The target is a band gap of 1.584 eV, with a tolerance of 0.100 eV. We compute candidates from 15 crystals of space group R-3m one after the other, using TPSS in VASP.

The table below lists the mean nearest-neighbour distance of each candidate from earlier calculations.

| candidate | mean nearest-neighbour distance (Å) |
|---|---|
| AgAu3O2 | 2.09 |
| AlSb | 3.10 |
| Sc3GaN4 | 2.22 |
| CaZrP2 | 2.72 |
| CdPbS2 | 2.82 |
| ZnSiN2 | 1.99 |
| AlPt | 2.64 |
| Sc3AlN4 | 2.19 |
| BaGeF6 | 1.95 |
| AgPt | 2.80 |
| CsIrS2 | 2.62 |
| KBiS2 | 2.95 |
| YInN2 | 2.39 |
| ScGaN2 | 2.18 |
| Zr3Hf2O10 | 2.19 |

Among crystals of space group R-3m, a larger mean nearest-neighbour distance has mostly gone together with a smaller band gap in earlier results, and the search makes use of this. For BaGeF6, the first candidate, we obtain a band gap of 6.154 eV. To lower the result, we pick KBiS2, whose mean nearest-neighbour distance is larger at 2.95 Å. The calculation gives 1.550 eV. That is within the tolerance, so the search has found its crystal.